Using revPBE in SIESTA, I searched for the biaxial strain in the (0001) plane at which InCuO2 (R-3m) has an in-plane stress of 2.25 GPa, to within 0.30 GPa. The available runs cover -2, -1, +1 and +2 % and nothing in between.

At +1 % the result is 1.55 GPa.

With the value too low, I used what is known from physics: more stretching needs more tensile stress. That pointed me to +2 %, and the run gave 3.01 GPa. I found no setting that works. +1 % and +2 % are neighbouring settings, and the target of 2.25 GPa lies between their results, but neither result is within the tolerance. The closer one is +1 %, at 1.55 GPa. A straight line between the two results reaches the target at about +1.5 %.